Finding the strain along [111] under uniaxial stress that gives HfW2 (cubic Laves) a chosen density

Let's find the strain along [111] under uniaxial stress at which the density of HfW2 (cubic Laves) hits 16.208 g/cm³, within 0.010 g/cm³. We use VASP 6.6.1 with PBE for each run. The list of possible settings is short: 0, +1, +2 and +3 %. Nothing outside that list can be run.

A first run at 0 % gives 16.413 g/cm³. The value so far is too high. We know that stretching a crystal usually lowers its density, so the next setting should be on the side this points to. That is +2 %, and it gives 16.275 g/cm³. From the last two runs, a linear estimate says about +3.0 %. We go to +3 %, as close as we can get, and the result is 16.202 g/cm³. That is within the tolerance, and the search stops after three runs.

Every run mentioned so far appears in the table below, earliest first.

```
strain (%)  density (g/cm³)
0                    16.413
2                    16.275
3                    16.202
```